## Searching crystals of space group Cm for a chosen effective electron mass

Here the question is which of 9 crystals of space group Cm reaches an effective electron mass of 0.52 mₑ, within 0.02 mₑ. We answer it by calculating one candidate after another with PBEsol in GPAW. For each candidate, earlier calculations already provide the band gap. The following table summarises these values.

```
candidate       band gap (eV)
ZrSiC2                    0.4
Na2CdSnSe3S               0.8
AlIn2As3                  0.3
Zn3Al3Sb2AsSe3            0.5
LaY2ScO6                  3.7
NaPTeH2O3                 2.9
Al3In3As5P                0.7
Na2MgSnSe3S               1.0
CdZnS2                    1.4
```

The search draws on a trend among crystals of space group Cm: in earlier results, those with a larger band gap mostly show a larger effective electron mass.

We begin with Na2MgSnSe3S and obtain 0.24 mₑ.

To raise the result, the next candidate is NaPTeH2O3, whose band gap of 2.9 eV is larger. It gives 0.52 mₑ.

This meets the target of 0.52 mₑ, so this crystal is the one sought.